## Finding a given bulk modulus among crystals that contain gallium

Which of 14 crystals that contain gallium comes to a bulk modulus of 44 GPa, give or take 7 GPa? To find out, PET-MAD-S 1.6 calculations in UPET 0.3.1 are run for one candidate at a time.

Earlier calculations have already provided the mean nearest-neighbour distance of every candidate, summarised in the table that follows.

```
candidate     structure  mean nearest-neighbour distance (Å)
Ga4Sb2AsP            Pm                                 2.46
Ga5Sb2As2P         Imm2                                 2.46
Ga3Au2Ir2Sn3         Pm                                 2.57
AlGa2InSb4           Cm                                 2.68
Al3GaB2N6          P3m1                                 1.73
Ga4N3F3              C2                                 1.94
Al5GaN6            Amm2                                 1.90
Sc3Ga2InN6         P2/m                                 2.19
Ga2In2Bi3P         Pmm2                                 2.63
Ga5SbAs2P2           Cm                                 2.41
Al3GaSb3As           Pm                                 2.57
VGaC2               R3m                                 1.91
Ga2InAsP2          Imm2                                 2.42
Al5Ga3As4N4          Cm                                 1.97
```

Earlier results for crystals that contain gallium point to a tendency for the bulk modulus to be lower when the mean nearest-neighbour distance is larger, and the search makes use of this.

First to be calculated is Ga2InAsP2, which comes out at 69 GPa. The value is too high, which points to a larger mean nearest-neighbour distance. The next choice, Ga3Au2Ir2Sn3 at 2.57 Å, yields 97 GPa. With Ga3Au2Ir2Sn3 the value went the wrong way, despite what the mean nearest-neighbour distance suggested, so more than the mean nearest-neighbour distance is at work here. Further candidates follow. Since the result lies above the target, the next candidate should have a larger mean nearest-neighbour distance. The crystal AlGa2InSb4, with 2.68 Å, gives 47 GPa. The value is close enough to the target of 44 GPa, so the search ends with this crystal.